The question is at which strain along [110] under uniaxial stress the mean nearest-neighbour distance of Si (I4_1/amd) comes to 2.4574 Å, within 0.0020 Å. It was answered by calculations with PBE using CP2K. Calculations can be performed only at the following settings: -2.4, -1.2, 0, +1.2 and +2.4 %.

The first run, at 0 %, gave 2.4797 Å.

Because stretching a crystal usually moves its atoms apart, a value that is too high indicates on which side the next setting should lie. Accordingly, −2.4 % was tried, with a result of 2.4575 Å.

The value agrees with the target of 2.4574 Å within the tolerance, and the search was therefore stopped after two runs.